## On the choice of biaxial strain in the (001) plane for a specified density of states near the Fermi level in NbH (I4/mmm)

The target is a density of states near the Fermi level of 0.503 states/eV per atom for NbH (I4/mmm), with a tolerance of 0.004 states/eV per atom. The biaxial strain in the (001) plane is varied between runs, each calculated with PBEsol in FLEUR MaX-R8.1. The crystal structures had previously been relaxed with r2SCAN. At settings other than -1.5, -0.75, 0, +0.75 and +1.5 %, no runs could be done.

At 0 %, the first calculation yields 0.528 states/eV per atom. As the value is too high and its dependence on the setting is not yet known, a second calculation is performed at +1.5 %. It yields 0.466 states/eV per atom. By a linear estimate based on the last two runs, the target lies at about +0.60 %. The next run is therefore at +0.75 %, with the result 0.503 states/eV per atom. Since this value satisfies the tolerance, the search terminates after three runs.